# Which of the tin-doped crystals has the substitution energy we want

I used PBEsol in the unnamed code to find which of 11 tin-doped crystals reaches a substitution energy of 4.126 eV. The tolerance was 0.200 eV, and each run covered one candidate. Each candidate's distance to the site's neighbours is known from earlier calculations, as follows:

\begin{tabular}{lrrr}
\hline
candidate & crystal structure & defect & mean distance to neighbours (Å) \\
\hline
TaNb5N6 & Cm & Sn-doped, cell of 36 atoms & 2.37 \\
Hf3Si2 & P4/mbm & Sn-doped, cell of 30 atoms & 2.82 \\
Sc2Ge2O7 & C2/m & Sn-doped, cell of 33 atoms & 1.95 \\
PtGe & Pnma & Sn-doped, cell of 32 atoms & 2.68 \\
BaGa2 & P4/nmm & Sn-doped, cell of 24 atoms & 2.87 \\
Al4Ga4As5P3 & Pm & Sn-doped, cell of 32 atoms & 2.59 \\
LaMgGa & P-62m & Sn-doped, cell of 27 atoms & 3.26 \\
AlAs & wurtzite & Sn-doped, cell of 48 atoms & 2.67 \\
LiNbO3 & R3c & Sn-doped, cell of 40 atoms & 2.41 \\
In4SbAs2P & P3m1 & Sn-doped, cell of 32 atoms & 2.73 \\
La2TiBiO6 & R3 & Sn-doped, cell of 40 atoms & 2.04 \\
\hline
\end{tabular}

Earlier results for tin-doped crystals show that those with a larger distance to the site's neighbours mostly have a lower substitution energy. I used that to choose among the candidates.

The first candidate is Sn-doped TaNb5N6. Its substitution energy comes out as 5.165 eV.

That is too high. So the next candidate has a larger distance to the site's neighbours: Sn-doped AlAs, at 2.67 Å. It gives 1.642 eV.

A straight line through the last two results puts the target at a distance to the site's neighbours of about 2.46 Å. Sn-doped LiNbO3 comes nearest among those left, at 2.41 Å. It gives 4.226 eV.

That matches the target of 4.126 eV. The search ends with this crystal, after three runs.